### Crystals that contain zinc: screening for a given volume per atom

Goal: find which of 12 crystals that contain zinc comes to a volume per atom of 12.18 Å³, within 0.70 Å³. I ran PBE in CP2K, one candidate after another. Known mean atomic mass of the candidates:

| candidate | structure | mean atomic mass (u) |
|---|---|---|
| ZnCdTeSe | R3m | 96.1 |
| Zn8TeSe3S4 | P3m1 | 63.5 |
| Zn4Se3S | Pm | 66.3 |
| ZnSnO2 | P4/mmm | 54.0 |
| ZnCd2HgTe4 | P3m1 | 125.1 |
| Sc2ZnSnO6 | P-6m2 | 37.0 |
| MgZnGe2O6 | R3 | 33.1 |
| TaZnSbO6 | F-43m | 51.6 |
| ZnHg2S3 | I-4m2 | 93.8 |
| ZnPbTeS | Pmmn | 108.1 |
| Zn6SnPbO2 | Fm-3m | 75.0 |
| RbZnF3 | cubic perovskite | 41.6 |

Earlier results for crystals that contain zinc show that those with a higher mean atomic mass mostly have a larger volume per atom. I used this to guide the choice.

First candidate: Zn4Se3S, with 22.81 Å³.

Above the target, so I went to a lower mean atomic mass. MgZnGe2O6 (33.1 u) gives 10.41 Å³.

The linear estimate from the last two points gives a mean atomic mass of about 37.8 u. Of the remaining crystals, Sc2ZnSnO6 comes closest at 37.0 u, with 12.54 Å³.

That matches the target of 12.18 Å³ within the tolerance, so this crystal is the one, found after three runs.